## Matching a desired band gap within a set of crystals that contain lithium

We look for a crystal among 13 crystals that contain lithium whose band gap is 5.29 eV, to within 0.30 eV. Each candidate is calculated in turn with TPSS, using Quantum ESPRESSO 7.5. The crystal structures used here had been relaxed beforehand with r2SCAN.

Each candidate's mean atomic mass, which is known beforehand, is given below.

| candidate | mean atomic mass (u) |
|---|---|
| LiCl (rock salt) | 21.2 |
| Li2PdH2 (I4/mmm) | 24.5 |
| Li3ClO (Pm-3m) | 14.5 |
| LiBr (rock salt) | 43.4 |
| LiBO2 (P2_1/c) | 12.4 |
| Rb2LiVS4 (Fddd) | 44.6 |
| Li6BrClO2 (P4/mmm) | 18.9 |
| K2LiVS4 (Fddd) | 33.0 |
| Li3VO4 (Pnma) | 17.0 |
| LiF (CsCl type) | 13.0 |
| LiAg3 (I4/mmm) | 82.6 |
| LiAu (CsCl type) | 102.0 |
| Li2Al3Ag3 (Pmmm) | 52.3 |

The choice of candidates is guided by earlier results for crystals that contain lithium, in which a higher mean atomic mass mostly came with a smaller band gap.

A first calculation, for K2LiVS4, yields 1.72 eV. Since the value is too low, the next candidate is LiBO2, with a lower mean atomic mass of 12.4 u. Its result is 6.07 eV. A straight line through the last two results places the target at a mean atomic mass of about 16.1 u. The closest remaining candidate is Li3VO4 (17.0 u), which gives 4.13 eV. This is too low, so a crystal with a lower mean atomic mass is next: LiF, whose mean atomic mass is 13.0 u. It gives 8.29 eV. The result lies above the target. We therefore move to a higher mean atomic mass and calculate Li3ClO (14.5 u), which yields 5.11 eV. It matches the target of 5.29 eV within the tolerance, and the search stops after five runs.